For ZnSiN2 (R-3m), where does the shear modulus hit 130.20 GPa, to within 1.00 GPa, as we vary the biaxial strain in the (0001) plane? We find out with PBEsol in Quantum ESPRESSO. Keep in mind, though, that runs are possible at -1.6, -0.8, 0, +0.8 and +1.6 % and nowhere in between.

Our opening run at 0 % yields 126.87 GPa. Too low, but one run alone doesn't show the direction, so we try +0.8 % next and get 122.24 GPa.

Drawing a straight line through the last two points puts the target near -0.58 %, so we go to -0.8 %, the closest available setting, and get 133.35 GPa. No available setting reaches the target. Between -0.8 % and 0 %, which are neighbours, the results straddle 130.20 GPa without either landing within the tolerance. The closer result belongs to -0.8 %, at 133.35 GPa, and if we draw a straight line between the two points, the target falls at about -0.41 %.